This search looks for the biaxial strain in the (001) plane at which the density of Li3Ag3Sn2 (Pmm2) equals 6.86 g/cm³ within 0.02 g/cm³. Each run is a PBE calculation in the unnamed code. Runs are possible at -4.5, -3, -1.5 and 0 %, and at no settings outside this list.

The run at 0 % comes first and gives 6.56 g/cm³. At this point the result was too low. It is known that stretching a crystal usually lowers its density, so the next run used -3 % and gave 6.78 g/cm³. From the last two runs, a linear estimate gives roughly -4.1 %. I use -4.5 %, as close as the settings allow, and get 6.87 g/cm³. That is within the tolerance, so the search stops here.